**Which of the films that contain chromium has the wanted maximum atomic spin moment**

The question is which of 10 films that contain chromium has a maximum atomic spin moment of 2.605 μB, within 0.070 μB. We calculate the maximum atomic spin moment one candidate at a time, with PBEsol in Quantum ESPRESSO 7.5.

Before choosing, we list the mean nearest-neighbour distance of each candidate, which earlier calculations have already provided.

| candidate | crystal structure | film | mean nearest-neighbour distance (Å) |
|---|---|---|---|
| CrSn2(0001) | P6_422 | 9.9 Å | 2.80 |
| Cr3S4(001) | C2/m | 15.5 Å | 2.29 |
| ZnCrFeCo(110) | F-43m | 4.1 Å | 2.35 |
| Nb2CrCN2(001) | Immm | 18.4 Å | 2.09 |
| CrO2(100) | – | 9 Å, O at the surface | 1.82 |
| Cr3Te2Se(10-10) | – | 10 Å, Se at the surface | 2.71 |
| TiCrO4(100) | Cmmm | 12.7 Å | 1.83 |
| CrPdSb2(10-10) | P-3m1 | 14.1 Å | 2.70 |
| CrF2(010) | P2_1/c | 6.9 Å | 1.96 |
| CrPdSiSb(10-10) | – | 7 Å, Si at the surface | 2.52 |

Earlier results for films that contain chromium show that those with a larger mean nearest-neighbour distance mostly have a larger maximum atomic spin moment, and this guides the choice.

First we calculate CrPdSiSb(10-10) and obtain 2.928 μB.

Too high. The next candidate, ZnCrFeCo(110), has a smaller mean nearest-neighbour distance of 2.35 Å and gives 2.600 μB.

With this crystal the target of 2.605 μB is met, and the search ends after two runs.